Finding the share of Cd replaced by Hg at which LaCd (CsCl type) reaches a given lattice parameter a

For LaCd (CsCl type), the lattice parameter a depends on the share of Cd replaced by Hg. Using r2SCAN in VASP, we search for the share of Cd replaced by Hg that gives 5.5236 Å, within 0.0020 Å. Consider only 0, 33.3, 66.7 and 100 %, since runs at any other setting are not possible here.

The first run, at 33.3 %, gives 5.5444 Å. The result exceeds the target. With only one run the direction is unknown, so we calculate at 66.7 % as well and obtain 5.5238 Å. This lies within the tolerance, and the search ends.